Finding the compressive stress along x that gives MoP (P-6m2) a chosen volume per atom

In this part I wanted to find out at which compressive stress along x the volume per atom of MoP (P-6m2) reaches 14.68 Å³, within 0.01 Å³. To answer this I ran calculations with PBE in the unnamed plane-wave code. I could only run the calculations at -8, -5, 0, 0.5 and 2 GPa.

I began with a run at 0 GPa, which gave 14.54 Å³.

The first result was too low. To see which direction would bring it up, I also calculated at -5 GPa and got 14.68 Å³.

The result is within the tolerance, which ended the search after two runs.